## The mean nearest-neighbour distance of MgTe (wurtzite) as the share of Te replaced by S is varied

In this exercise we ask at which share of Te replaced by S the mean nearest-neighbour distance of MgTe (wurtzite) reaches 2.447 Å, within 0.020 Å. We answer the question with r2SCAN calculations in the unnamed code. For this task, the runs have been set up at 0, 25, 50, 75 and 100 % and at no other settings.

As a starting point we take 0 %, and the result is 2.799 Å. Since the first run already sat at an end of the range and came out too high, the search can only move the other way. 25 % gives 2.631 Å. Fitting a straight line through the last two runs, we expect the target at about 52 %, so the next run is at 50 %, the nearest possible setting. It gives 2.549 Å.

A linear estimate from the last two runs puts the target at roughly 81 %. The nearest setting available is 75 %, which gives 2.495 Å. If we draw a straight line through the two most recent results, it meets the target near 97 %. We therefore run at 100 %, the closest setting we can use, and get 2.450 Å. That is close enough to the target of 2.447 Å, and the search stops after five runs.